At which share of Al replaced by In does the formation energy of GaAlP2 (Pm) come to -0.483 eV/atom, within 0.010 eV/atom? We determine this with PBEsol in VASP 6.6.1. Only the settings 0, 25, 50, 75 and 100 % are open to calculation.

The first run, at 25 %, gives -0.430 eV/atom. To find the direction from a value that is too high, we add a run at 0 %, which yields -0.485 eV/atom. This is close enough to the target of -0.483 eV/atom, which ends the search after two runs.